At what biaxial strain in the (001) plane does the density of Co5Pd (Amm2) come to 9.229 g/cm³? A result within 0.030 g/cm³ is accepted, and each run is made with PET-OMat-S in UPET. The settings at which a calculation may be performed are restricted to -1.5, 0, +1.5 and +3 %.

The first run, at 0 %, gives 9.507 g/cm³. The next setting is fixed by the observation that stretching a crystal usually lowers its density. As the present value is too high, the run is made at +3 %. It gives 9.169 g/cm³. The results at 0 % and +3 % bracket the target. A run is therefore made at +1.5 %, between the two, and 9.335 g/cm³ is found. The search is ended without success. Although 9.229 g/cm³ is bracketed by the results for +1.5 % and +3 %, both lie outside the tolerance. The best available setting is +3 %, with 9.169 g/cm³, while interpolation suggests that the target would be reached at about +2.5 %.